# Selection of crystals of space group Cm that contain oxygen by band gap

The question was which of 10 crystals of space group Cm that contain oxygen had a band gap of 3.9 eV, within 0.1 eV. It was answered by HSE06 calculations in the unnamed plane-wave code, one candidate after another.

The table below lists the formation energy of the candidates, taken from earlier calculations.

| candidate | formation energy (eV/atom) |
|---|---|
| Ba3SrCaO5 | -2.62 |
| Gd3GaO6 | -2.99 |
| ZnCd3Hg2O6 | -0.83 |
| BaSr3CaO5 | -2.72 |
| Ba2Sr2CaO5 | -2.67 |
| Mg2ZrTi3O10 | -3.19 |
| Ca3NbVO8 | -2.93 |
| Sc2GeSnO7 | -2.58 |
| Zn3CdHg2O6 | -0.93 |
| Mg2Zr3TiO10 | -3.30 |

Candidates were chosen using a trend seen in earlier results for crystals of space group Cm that contain oxygen, where a higher formation energy mostly came with a smaller band gap. The first candidate was Mg2ZrTi3O10, with a band gap of 4.7 eV. The value exceeded the target, so the search moved to a higher formation energy, taking Ba2Sr2CaO5 (-2.67 eV/atom). It gave 3.9 eV. This crystal satisfied the target within the tolerance, and no further candidates were checked.